Here we search for the biaxial strain in the (100) plane that brings the density of Cd2SeS (Cm) to 5.056 g/cm³ within 0.004 g/cm³, using PBE in GPAW 26.7.0. Keep in mind that runs are possible only at -1, -0.5, 0, +0.5 and +1 %.

We start at +0.5 % and obtain 5.014 g/cm³.

At this point the value is too low. Recall that stretching a crystal usually lowers its density. Following this, we move to 0 %, which gives 5.036 g/cm³.

The linear estimate from the two latest results is about −0.45 %. The closest setting to that is −0.5 %, which gives 5.058 g/cm³.

With this, we are within the tolerance of the target, and no further runs are needed.